## What biaxial strain in the (0001) plane brings Ga6AsP2N3 (P3m1) to the wanted mean nearest-neighbour distance

The task is to find the biaxial strain in the (0001) plane at which Ga6AsP2N3 (P3m1) has a mean nearest-neighbour distance of 2.091 Å, to within 0.001 Å. The mean nearest-neighbour distance is calculated with PBEsol in VASP. Keep in mind that the crystal can be computed at -2.4, -1.2, 0, +1.2 and +2.4 % only.

The first run, at +2.4 %, gives 2.097 Å.

It is known that stretching a crystal usually moves its atoms apart. Since the value so far is too high, this points the search toward +1.2 %, and that setting gives 2.091 Å.

Since this value lies within the tolerance, no further run is needed.